**Searching crystals of space group I-42m that contain lead for a target lattice parameter a**

Which of 11 crystals of space group I-42m that contain lead has a lattice parameter a of 8.345 Å, within 0.100 Å? We calculate the lattice parameter a for one candidate at a time, with PBEsol in the unnamed code. The table below gives the mean atomic mass of each candidate, which is known in advance.

```
candidate   mean atomic mass (u)
SrZr2PbO6                  57.33
Cd4Sn3Pb                  126.62
Cu2HgPbTe4                130.66
In4Sn3Pb                  127.83
ZnCu2PbSe4                 89.44
CaZr2PbO6                  52.57
Ga4Sn3Pb                  105.28
Li2HgPbTe4                116.51
Ge4SnPb3                  128.85
In4SnPb3                  149.95
BaZr2PbO6                  62.30
```

Earlier results give a useful hint, at least for crystals of space group I-42m that contain lead. The mean atomic masses and lattice parameters a mostly move together. So a candidate with a higher mean atomic mass likely has a larger lattice parameter a. We start with Cd4Sn3Pb. The result is 8.192 Å. To bring the value up, we need a higher mean atomic mass. Cu2HgPbTe4 has 130.66 u and gives 6.227 Å. The rule of thumb fails for Cu2HgPbTe4. Its result lies further off. Clearly the mean atomic mass is not the only factor, so the search goes on. To bring the value up, we need a higher mean atomic mass. In4SnPb3 has 149.95 u and gives 8.414 Å. So the search has found its crystal. It took three runs.